We look among 8 crystals with the rock-salt structure that contain carbon for one with a density of 6.36 g/cm³, within 0.40 g/cm³. The density is calculated for one candidate at a time, with rev-vdW-DF2 in VASP.

Below, each candidate appears with its known mean atomic mass.

```
candidate  mean atomic mass (u)
WC                         97.9
ZrC                        51.6
GeC                        42.3
TiC                        29.9
CO                         14.0
SnC                        65.4
TaC                        96.5
SiC                        20.0
```

In earlier results for crystals with the rock-salt structure that contain carbon, a higher density mostly comes with a higher mean atomic mass. Candidates are chosen with this in mind.

A first calculation, for WC, gives 15.56 g/cm³.

Too high, so a crystal with a lower mean atomic mass is tried: TiC, at 29.9 u, which gives 4.94 g/cm³.

A linear estimate from the last two results points to a mean atomic mass near 39.0 u. The closest remaining candidate is GeC (42.3 u). Its result is 6.71 g/cm³.

This crystal matches the target of 6.36 g/cm³. No further candidates are needed.